For TiTaAl10 (R-3), we look for the biaxial strain in the (11-20) plane that brings the density to 4.36 g/cm³, within 0.01 g/cm³. Each run uses r2SCAN in VASP. Here the calculations cover -1.5, -1, -0.5 and 0 % and no other settings.

Our first try is at 0 %, and it comes out at 4.33 g/cm³.
Right now we are too low. Here the physics helps: stretching a crystal usually lowers its density. That points us to -1 %, which gives 4.39 g/cm³.
The linear estimate from the last two runs puts the target at about -0.50 %. So we go to -0.5 %, the nearest setting we have, which gives 4.36 g/cm³.
Close enough: the result sits within the tolerance, so the search ends here.